Here we search among 10 sheets that contain tellurium for an electron affinity of 5.0 eV. A result within 0.1 eV counts as a match. We calculate the candidates one after another with PBE in GPAW.

Here are the candidates together with their band gaps, taken from earlier calculations.

```
candidate       band gap (eV)
Ge4TeS3                  1.24
Y2Te3                    1.22
Ge2SnSb6Te12             0.66
Zr2TeSe3                 0.31
Ga3Te2S                  1.75
Hf6TeSe10S               0.50
Hf3Te2SeS3               0.29
PbSb2Te4                 0.78
GeBiSbTe3Se              0.75
Zr2Hf2Te3Se3S2           0.19
```

Among sheets that contain tellurium, a larger band gap mostly goes together with a smaller electron affinity, as earlier results show. This gives us a useful hint for choosing the next candidate.

We begin the search with Y2Te3. The result is 4.6 eV. Since the value is too low, a crystal with a smaller band gap is chosen next. This is PbSb2Te4, with 0.78 eV, and it gives 4.4 eV. The result for PbSb2Te4 does not follow the rule of thumb and moves away from the target. So we should not rely on the band gap alone. The search continues. Since the value is too low, a crystal with a smaller band gap is chosen next. This is Hf3Te2SeS3, with 0.29 eV, and it gives 4.7 eV. Too low, so next comes Zr2Hf2Te3Se3S2 with a smaller band gap of 0.19 eV, giving 5.0 eV. This matches the target of 5.0 eV, so this crystal is the one we were looking for. The search took four runs.